For Al2Ga3InAs4P2 (P1), we search for the strain along [100] under uniaxial stress that brings the volume per atom to 23.68 Å³, accepting any result within 0.02 Å³. All runs use PET-OMat-S in UPET. Runs are available at -2, -1, 0, +1 and +2 % and at no other settings.

We begin at 0 % and obtain 23.57 Å³. The value obtained so far is too low. Since stretching a crystal usually gives it more volume, the next run uses +1 %, which gives 23.69 Å³. That is within the tolerance, and the search stops here, after two runs in total.